## Finding the biaxial strain in the (001) plane that gives CrPbO4 (Cmmm) a target mean nearest-neighbour distance

At what biaxial strain in the (001) plane does the mean nearest-neighbour distance of CrPbO4 (Cmmm) reach 1.941 Å, within 0.001 Å? We answer this with PBEsol calculations in VASP 6.6.1. Calculations can only be run at the following settings: -1, -0.5, 0, +0.5 and +1 %.

The first run, at 0 %, gives 1.948 Å. So far the result is too high, and stretching a crystal usually moves its atoms apart. That points to -1 %, which gives 1.940 Å. That falls within the tolerance, which ends the search after two runs.